GaInSeS (P3m1): adjusting biaxial strain in the (0001) plane to reach a given band gap

The aim is to find the biaxial strain in the (0001) plane at which GaInSeS (P3m1) has a band gap of 0.95 eV to within 0.05 eV, using PBE+D3(BJ) in GPAW. We can carry out calculations at -3, -1.5, 0, +1.5 and +3 %, and at no other settings.

A first calculation at 0 % yields 0.70 eV. The value is below the target. With only one point the direction is unclear, so a second run at -3 % was made, giving 1.25 eV. A straight line through the last two runs reaches the target at about -1.4 %. The nearest available setting is -1.5 %, which gives 0.98 eV. Close enough to 0.95 eV, so the search is complete.